The question is at which pressure the product of resistivity and mean free path of Mo (bcc) reaches 5.64 ×10⁻¹⁶ Ω m², within 0.01 ×10⁻¹⁶ Ω m². Calculations with LDA in VASP answer it. Runs could be performed at 0, 2.5, 5, 7.5 and 10 GPa and at no other settings.

A first calculation at 2.5 GPa gives 5.57 ×10⁻¹⁶ Ω m².

With the value too low and only one run so far, a second run at 0 GPa is needed. It yields 5.64 ×10⁻¹⁶ Ω m².

This falls within the tolerance, which concludes the search.